Suppose we need Mg2Zn2TeSe3 (Fmm2) with a strain normal to the plane of 1.0 %, within 0.2 %. Which biaxial strain in the (001) plane achieves this? Calculations with PBE in VASP 6.6.1 will tell. Calculations are available only at the following settings: -1.5, -0.75, +0.75 and +1.5 %.

At +0.75 %, the first result is -0.9 %.

Physics tells us that a crystal that is stretched in a plane usually gets thinner across it. With the current value too low, the search moves to -1.5 %, which gives 1.8 %.

The linear estimate from the last two runs is about -0.83 %. Taking the nearest setting, -0.75 %, we find 0.9 %.

So -0.75 % is the answer, giving 0.9 %.